**Finding the pressure at which Si3Ge3Sn2 (P3m1) reaches a target volume per atom**

The aim of this part is to find the pressure at which the volume per atom of Si3Ge3Sn2 (P3m1) reaches 24.342 Å³, to within 0.100 Å³, using rev-vdW-DF2 calculations in VASP. Only the settings 0, 2, 4 and 8 GPa were available for the runs.

The first run, at 0 GPa, gives 25.130 Å³. It is known that pressure lowers the volume per atom. As the current value was too high, this pointed towards 4 GPa, and that run returned 23.689 Å³. From a linear estimate based on the last two runs, the target should be reached at about 2.2 GPa. Running at the nearest available setting, 2 GPa, gives 24.329 Å³. This value is sufficiently close to the target, and so no further runs were needed.